The task is to find the biaxial strain in the (100) plane that brings the minimum direct gap of MgZnO2 (P-4m2) to 1.895 eV, within 0.002 eV, with PBE calculations in VASP. Calculations are available only at -1.2, 0, +1.2 and +2.4 %.

The initial run at 0 % yields 1.889 eV.

The value falls short of the target, and the way to go is not yet known. A run at +1.2 % gives 1.799 eV.

The direction was wrong, so −1.2 %, on the other side, is tried next. It gives 1.894 eV.

With this value inside the tolerance, no further runs are needed.